This section follows a search for the biaxial strain in the (110) plane that brings the volume per atom of Ge (diamond) to 22.317 Å³, with a tolerance of 0.030 Å³, based on PBEsol runs in VASP. Runs are available at -1.5, -1, -0.5 and 0 % and at no other settings, which means the setting in question can only be one of these.

Starting at −1 %, the calculation gives 22.473 Å³. It is known that stretching a crystal usually gives it more volume. With the current value too high, this pointed the search toward −1.5 %, and the run there gave 22.306 Å³. After two runs, the setting −1.5 % gives 22.306 Å³ and thus meets the target of 22.317 Å³.